## Search of crystals that contain silicon for a given minimum direct gap

r2SCAN calculations in VASP, one candidate at a time, seek a minimum direct gap of 7.9 eV (within 0.2 eV) among 15 crystals that contain silicon.

The table lists the volume per atom of each candidate, as obtained in earlier calculations.

| candidate | volume per atom (Å³) |
|---|---|
| ZrSiO4 (I4_1/a) | 9.86 |
| Si5GeN8 (I-4) | 9.82 |
| SiS2 (rutile) | 17.75 |
| TiSi4C5 (Imm2) | 10.87 |
| Si4GeC5 (Imm2) | 10.63 |
| Hg2SiH2O5 (Imm2) | 14.41 |
| SnSiO4 (Imm2) | 21.17 |
| CdSiO3 (R-3) | 10.41 |
| SnSiO4 (Pmma) | 22.09 |
| Si3SnO8 (C2/m) | 8.78 |
| SiO2 (I4_1/amd) | 8.54 |
| Y4SiO8 (C2/m) | 13.66 |
| SiSe2 (P3_121) | 25.71 |
| SiGeSn2O8 (I-4m2) | 11.04 |
| Mg4SiGe (P4/mmm) | 21.24 |

For crystals that contain silicon, earlier results link a larger volume per atom mostly to a smaller minimum direct gap. The search uses this to choose candidates.

Starting with Si3SnO8 gives 4.3 eV. The result is too low, so SiO2 follows, with a smaller volume per atom of 8.54 Å³. It yields 8.0 eV. This crystal meets the target 7.9 eV within the tolerance and ends the search after two runs.